Crystals of space group R3: selection of a candidate by formation energy

Which of 11 crystals of space group R3 has a formation energy of −0.686 eV/atom, to within 0.030 eV/atom? To answer this, candidates are calculated one after another with TPSS in VASP. Values of the volume per atom from earlier calculations are listed below for all candidates.

```
candidate	volume per atom (Å³)
Sc2GaInO6	11.63
Hf3Si3N8	11.66
Al4Pt3Rh	14.46
NbV3W2C3	11.90
Al4CuPt3	14.38
Zr3Si3N8	11.87
AlIn5N6	14.91
AlGa5N6	11.43
Nb2V3WC3	12.22
Al4NiPt3	14.10
AlB5N6	6.67
```

Since earlier results for crystals of space group R3 show a higher formation energy mostly where the volume per atom is larger, the candidates are chosen with this in view.

Starting with AlB5N6, one obtains a formation energy of −1.076 eV/atom.

The value is below the target. A larger volume per atom is therefore sought, and AlGa5N6 (11.43 Å³) is calculated next, giving −0.677 eV/atom.

The search among the crystals is therefore complete, with this crystal meeting the target of −0.686 eV/atom.